Here we search for a surface energy of 0.78 J/m², within 0.03 J/m², among 12 films with (11-20) faces. Candidates are calculated one at a time with EAM in LAMMPS. The following table shows the mean nearest-neighbour distance for all candidates, known from earlier calculations.

| candidate | crystal structure | film | mean nearest-neighbour distance (Å) |
|---|---|---|---|
| AuPd(11-20) | R-3m | 8.5 Å | 2.7009 |
| AlCoCu(11-20) | P3m1 | 6.7 Å | 2.5206 |
| AlNi(11-20) | R-3m | 6.8 Å | 2.4709 |
| Ag(11-20) | hcp | 5.9 Å | 2.8225 |
| CoNiCu(11-20) | P3m1 | 6.3 Å | 2.4713 |
| Cu2Au(11-20) | CdI2 type | 4.1 Å | 2.5013 |
| AlCu2Ag2(11-20) | R3m | 8.4 Å | 2.6100 |
| FeNiPt(11-20) | P3m1 | 5.3 Å | 2.4913 |
| Ti2TaW3(11-20) | P3m1 | 6.7 Å | 2.7380 |
| Cu3AgPt(11-20) | R3m | 8.2 Å | 2.5377 |
| CoCu(11-20) | R-3m | 3.7 Å | 2.4671 |
| Al3Co(11-20) | R-3m | 8.4 Å | 2.4935 |

For films with (11-20) faces, a larger mean nearest-neighbour distance mostly goes with a lower surface energy, according to earlier results. This helps us decide which candidate to try. We start with AlCu2Ag2(11-20). Its surface energy is 1.24 J/m². That is too high, so the next candidate should have a larger mean nearest-neighbour distance: Ti2TaW3(11-20), with 2.7380 Å. It gives 1.98 J/m². This goes against the rule of thumb: Ti2TaW3(11-20) takes us further from the target. Clearly the mean nearest-neighbour distance is not the only factor, and the search goes on. We need a lower result, which points to a larger mean nearest-neighbour distance. Ag(11-20), with 2.8225 Å, gives 0.76 J/m². That is close enough to the target of 0.78 J/m², so the search ends with this crystal after three runs.